The aim is to find, among 11 crystals that contain tin, one with a minimum direct gap of 3.20 eV within 0.20 eV. Candidates are calculated one after the other with PBE0 in PySCF. The structures used here had been relaxed with PBEsol in a previous step.

For all candidates, the mean atomic mass is known in advance:

| candidate | mean atomic mass (u) |
|---|---|
| BaSnS2 (R-3m) | 80.0 |
| SnSiO4 (F-43m) | 35.1 |
| Si3SnC4 (P3m1) | 31.4 |
| SiSn (Cm) | 73.4 |
| Cd2Sn2SeS3 (Cm) | 79.7 |
| SnTeO4 (Cmmm) | 51.7 |
| SnSiO4 (Cmmm) | 35.1 |
| Sn2Pb2Te3Se (C2/m) | 139.2 |
| Si2Ge3Sn (I-4m2) | 65.5 |
| Si3Sn (P-3m1) | 50.7 |
| SiSn (Pmma) | 73.4 |

Earlier results for crystals that contain tin show that those with a higher mean atomic mass mostly have a smaller minimum direct gap. This trend guides the choice of candidates.

A first calculation for SnSiO4 (Cmmm) gives 4.48 eV. Being above the target, this calls for a higher mean atomic mass. SnTeO4, at 51.7 u, gives 3.42 eV. This is too high, so a crystal with a higher mean atomic mass is next: SiSn (Cm), with a mean atomic mass of 73.4 u. It gives 1.14 eV. This lies below the target. With its lower mean atomic mass of 65.5 u, Si2Ge3Sn is calculated next and gives 1.47 eV. After four runs, the search was closed without finding the sought crystal. The results indicate that a match requires mean atomic mass from 51.7 u to 65.5 u. None of the candidates not yet computed lies within these bounds. The best result was 3.42 eV, obtained for SnTeO4.